## Identifying a crystal of suitable substitution energy among silicon-doped crystals that contain oxygen

This section searches 15 silicon-doped crystals that contain oxygen for a substitution energy of 10.003 eV, with a tolerance of 0.500 eV. Each candidate is calculated in turn with MACE-MPA-0 using MACE 0.3.16. The table below lists the change in volume per atom of every candidate, taken from earlier calculations.

| candidate | crystal structure | defect | change in volume (%) |
|---|---|---|---|
| ZrHf3O8 | Pmm2 | Si-doped, cell of 24 atoms | -1.95 |
| Ga4GeO8 | C2/m | Si-doped, cell of 26 atoms | -2.16 |
| ZrO2 | P2_1/c | Si-doped, cell of 24 atoms | 1.57 |
| AlGaAg2O4 | P-3m1 | Si-doped, cell of 32 atoms | -1.77 |
| TaNbAl2N4O2 | P1 | Si-doped, cell of 30 atoms | 3.17 |
| Zr3Hf3N4O6 | Cm | Si-doped, cell of 32 atoms | 0.07 |
| GaPbBO4 | Pnma | Si-doped, cell of 28 atoms | -3.38 |
| Li3PO4 | Pmn2_1 | Si-doped, cell of 32 atoms | 1.85 |
| CaO | rock salt | Si-doped, cell of 32 atoms | 5.94 |
| Ti4SN4O | Cm | Si-doped, cell of 30 atoms | -10.88 |
| Y2O3 | C2/m | Si-doped, cell of 45 atoms | 2.66 |
| InCuO2 | R-3m | Si-doped, cell of 28 atoms | -5.63 |
| Sc6In2O | Fm-3m | Si-doped, cell of 36 atoms | -1.62 |
| Al2O3 | R3m | Si-doped, cell of 35 atoms | -0.73 |
| TiP2O7 | Pa-3 | Si-doped, cell of 40 atoms | 0.54 |

Among silicon-doped crystals that contain oxygen, a larger change in volume per atom mostly goes with a higher substitution energy, according to earlier results. The search makes use of this.

1. The first candidate is Si-doped ZrHf3O8, with a substitution energy of 2.981 eV.
2. Too low a value calls for a larger change in volume per atom, so Si-doped CaO (5.94 %) follows. It gives 9.910 eV.

This crystal matches the target 10.003 eV, so the search stops here after two runs.